The question is which of 11 crystals that contain germanium has a Young's modulus of 115.5 GPa, to within 10.0 GPa. We answer it with PET-MAD-S 1.6 calculations in UPET 0.3.1, one candidate at a time. The following table gives the volume per atom of each candidate as obtained in earlier calculations.

| candidate | volume per atom (Å³) |
|---|---|
| Ge11Pb (P3m1) | 24.5 |
| PtGe4Te3Se2 (Cm) | 24.0 |
| SiGe5N8 (I-4) | 10.9 |
| TiCu4GeS6 (Cm) | 18.4 |
| GaGeSn2 (Cm) | 23.0 |
| Mo2SiGe3 (Amm2) | 14.6 |
| Ta2NbGe6 (C222) | 16.0 |
| Ge2Se3S (C2) | 27.1 |
| MgGeSbAs (P-4) | 27.9 |
| Sc2GeS (R-3m) | 19.5 |
| PtWGe2 (Heusler) | 15.0 |

Among crystals that contain germanium, a larger volume per atom mostly goes with a lower Young's modulus in earlier results. We use this trend to choose the next candidate.

The search begins with Ge2Se3S, which yields 35.6 GPa. To bring the value up, we select PtGe4Te3Se2, whose volume per atom of 24.0 Å³ is smaller, and obtain 33.6 GPa. For PtGe4Te3Se2, the value departs from the target instead of approaching it, so volume per atom only partly guides the choice. We proceed with further candidates. Since the result is too low, the next candidate has a smaller volume per atom. For Sc2GeS (19.5 Å³), we obtain 122.0 GPa. The result identifies this crystal as the one sought.